**Screening crystals that contain arsenic for a set value of density**

This report tracks a search among 13 crystals that contain arsenic for a density of 3.76 g/cm³ within 0.09 g/cm³, using PET-MAD-S 1.6+D3(BJ) in UPET 0.3.1, one candidate per run. Each candidate's mean atomic mass is known beforehand:

```
candidate     structure  mean atomic mass (u)
Al4As3P           P-43m                 45.46
BaZnAsF          P4/nmm                 74.16
BiAsTeSe2           R3m                113.89
Al6Sb3AsP2           Cm                 55.34
Al2GaIn2As5          Pm                 72.79
AlGa3In2As6          C2                 76.28
AsPTe3             C2/m                 97.74
Ga3In2As5         I-4m2                 81.34
Al5In3As2P6          C2                 50.94
Al2In2SbAsP2       Pmm2                 67.78
AlGa6InAs4P4         P1                 61.48
GaInSbAs            R3m                 95.31
Al4SbAs3            R3m                 56.81
```

Among crystals that contain arsenic, a higher mean atomic mass has mostly gone with a higher density in earlier results, and the choice follows this.

Run 1, Al4As3P: 3.43 g/cm³.

Below target. The next candidate, Al5In3As2P6, has a higher mean atomic mass of 50.94 u and gives 3.74 g/cm³.

This crystal fits the target within tolerance, so the search stops here.